# Screening indium-doped crystals that contain oxygen for a target change in volume per atom

To find which of 10 indium-doped crystals that contain oxygen came to a change in volume per atom of -2.30 %, within 0.10 %, candidates were calculated singly in VASP with r2SCAN. Values of distance to the site's neighbours from earlier calculations were available for all candidates and are given below.

| candidate | crystal structure | defect | mean distance to neighbours (Å) |
|---|---|---|---|
| Mg2SiSnO6 | R3 | In-doped, cell of 40 atoms | 2.1328 |
| MgScGaO4 | R3m | In-doped, cell of 28 atoms | 2.0826 |
| Na2CdSiO4 | C222_1 | In-doped, cell of 32 atoms | 2.0357 |
| ZrSn3O8 | Immm | In-doped, cell of 24 atoms | 2.1526 |
| Ag5Pb2O6 | P-31m | In-doped, cell of 26 atoms | 2.1938 |
| SrSnO3 | R-3 | In-doped, cell of 30 atoms | 2.1719 |
| ZrGeO4 | I4_1/a | In-doped, cell of 24 atoms | 2.0354 |
| MgMoO4 | P2/c | In-doped, cell of 24 atoms | 2.1569 |
| Ir3RuO8 | Cmmm | In-doped, cell of 24 atoms | 2.0973 |
| Zn2Al3GaO8 | R-3m | In-doped, cell of 28 atoms | 2.0903 |

Earlier results for indium-doped crystals that contain oxygen showed that those with a larger distance to the site's neighbours mostly had a smaller change in volume per atom, and this guided the choice of candidates.

First, In-doped Mg2SiSnO6 was taken, giving a change in volume per atom of 4.73 %. Since the value exceeded the target, the next candidate was In-doped SrSnO3, with a larger distance to the site's neighbours of 2.1719 Å. Its result was 0.75 %. A candidate with a larger distance to the site's neighbours was needed because the result was too high. In-doped Ag5Pb2O6, with 2.1938 Å, gave -2.33 %. The crystal therefore met the requirement, and the search stopped here.